### Finding the pressure that gives Cu2Ag3AuSn2 (Amm2) a chosen lattice parameter a

Runs with PBEsol in VASP are used to find the pressure that brings the lattice parameter a of Cu2Ag3AuSn2 (Amm2) to 4.440 Å, within 0.008 Å. Calculations are available only at 0, 5, 10, 15 and 20 GPa.

The first run, at 0 GPa, gives 4.597 Å.

So far the result is too high, and pressure usually shortens the lattice parameters. The search therefore continues with 5 GPa, giving 4.550 Å.

The last two runs, joined by a straight line, point to about 16.7 GPa. At 15 GPa, the nearest available setting, the value is 4.471 Å.

A straight line through the last two runs reaches the target at about 18.9 GPa. The nearest available setting, 20 GPa, gives 4.438 Å.

That lies close enough to the target of 4.440 Å, and the search stops here.